We are given 8 single layers that contain selenium. We look for one whose electron affinity equals 4.97 eV to within 0.03 eV. Each candidate is calculated separately with PBEsol in GPAW with local orbitals. For each candidate, the band gap is known from earlier work. We list them here.

| candidate | band gap (eV) |
|---|---|
| Sb2Se3 | 0.77 |
| Sn2TeSe | 0.54 |
| HfSn3Se2S6 | 0.44 |
| InSb2Se4Br | 1.18 |
| Bi2Se3 | 1.14 |
| As2Se3 | 0.76 |
| SnBiSbSe4 | 0.53 |
| Hf2TeSe3 | 0.00 |

Among single layers that contain selenium, a larger band gap mostly goes with a smaller electron affinity. This is known from earlier results. It helps us choose the next candidate. Step 1: calculate Sn2TeSe. The result is 3.53 eV. That value is too low. A smaller band gap should help, so we try Hf2TeSe3 (0.00 eV). The result is 4.97 eV. That is close enough to 4.97 eV. This crystal is our answer.